At which biaxial strain in the plane normal to [111] does the minimum direct gap of Cs2AgBiBr6 (Fm-3m) come to 2.20 eV, within 0.01 eV? This is found out here by a series of calculations with PBEsol, carried out in the unnamed plane-wave code. Calculations can be run only at the following settings: 0, +0.63, +1.25 and +1.88 %.

At 0 %, the first run gives 2.23 eV. A value that is too high was found at the first setting, which lies at the edge of the available range. All remaining candidates are on one side of it. +0.63 % is therefore chosen, and the result is 2.20 eV. The target is therefore met within the tolerance, and the search ends here after two runs.